# Finding the biaxial strain in the (0001) plane that gives TiPtSe4 (P-3m1) a prescribed volume per atom

For TiPtSe4 (P-3m1), the volume per atom depends on the biaxial strain in the (0001) plane. The aim is to find the setting that gives 21.91 Å³ within a tolerance of 0.04 Å³, and rev-vdW-DF2 calculations in VASP 6.6.1 are used for this. Only a limited set of settings is available for the calculations, namely -2, -1, 0, +1 and +2 %.

First, the calculation is carried out at 0 %. The result is 21.50 Å³. The next setting is fixed by the observation that stretching a crystal usually gives it more volume. As the present value is too low, the run is made at +2 %. It gives 21.92 Å³. The required value, 21.91 Å³, is reproduced within the tolerance, and the search is concluded.